**Search among crystals that contain gallium for a target volume per atom**

Sought: a crystal among 12 crystals that contain gallium whose volume per atom is 28.1 Å³, within 0.2 Å³. The volume per atom is obtained with r2SCAN+D3(BJ) in VASP, for one candidate at a time. For all candidates, the mean atomic mass is known beforehand. The values are listed below.

```
candidate    structure  mean atomic mass (u)
AlGaIn2P4         P3m1                    56
GaInS2           P-3m1                    62
GaB2N3           P-6m2                    22
GaHgSeS          P-6m2                    95
GaBiTeSe2          R3m                   113
GaSb3Te2Se4         Cm                   101
Na4Ga4Se7S        P3m1                    60
GaSbTeSe2          R3m                    95
GaIn3Te4          P3m1                   116
GaIn3Se4            Pm                    91
GaInSe2            R3m                    86
Ga5In3Se6S2       P3m1                    77
```

For crystals that contain gallium, earlier results indicate that the mean atomic mass and the volume per atom mostly rise together. Candidates were therefore chosen on this basis.

Ga5In3Se6S2 is calculated first. A volume per atom of 25.6 Å³ is obtained. With the result too low, GaIn3Se4 is taken next, as its mean atomic mass of 91 u is higher. It gives 28.2 Å³. The target of 28.1 Å³ is matched within the tolerance by this crystal, and the search was closed after two runs.